We wish to identify which of 11 crystals of two elements comes within 0.40 g/cm³ of a density of 13.93 g/cm³. Each candidate is calculated separately in VASP 6.6.1 with MS1.

To guide the search we use the mean atomic mass, which is known for each candidate and shown in the following table.

| candidate | mean atomic mass (u) |
|---|---|
| CoNi (P4/mmm) | 59 |
| TaRh3 (Cu3Au type) | 122 |
| MoP (WC type) | 63 |
| Hf3C2 (P4/mbm) | 112 |
| Cu2Ag (Immm) | 78 |
| KN3 (R-3m) | 20 |
| AlMo (Cmmm) | 61 |
| TiAl5 (R-3c) | 30 |
| AlN (wurtzite) | 20 |
| ZrO2 (P4_2/nmc) | 41 |
| SiGe (P-6m2) | 50 |

Within crystals of two elements, earlier results show that the density is mostly higher when the mean atomic mass is higher. This observation guides the choice that follows.

We begin with AlMo. Its density comes out as 6.74 g/cm³. Since the value is too low, the next candidate should have a higher mean atomic mass. We take TaRh3 (122 u) and find 14.23 g/cm³. This crystal meets the target within the tolerance, which concludes the search.